The task is to find a crystal among 11 crystals of space group R3 whose band gap is 5.70 eV. A deviation of 0.10 eV is allowed. We calculate one candidate after another with mBJ in VASP 6.6.1. Structure relaxation was done separately, with PBEsol.

The mean atomic mass is already known for each candidate. The table lists it.

```
candidate   mean atomic mass (u)
TiZnCdSnO6                  44.0
YScGa2O6                    36.9
ScGa2InO6                   39.5
AlFe2SbO6                   35.6
Na2VBiO6                    40.2
ScAlO3                      24.0
AlIn3O6                     46.7
AlGa3O6                     33.2
LaAlFe2O6                   37.4
ZnCdSi2O6                   33.0
NaTiSnBiO6                  49.5
```

The choice is guided by earlier results for crystals of space group R3. In those, the mean atomic mass and the band gap mostly move in opposite directions. A higher mean atomic mass therefore points to a smaller band gap.

First comes ZnCdSi2O6. The calculated band gap is 5.07 eV.

The last result is too low. We therefore try ScAlO3, whose mean atomic mass of 24.0 u is lower. This gives 5.73 eV.

This crystal meets the tolerance. The search ends after two runs.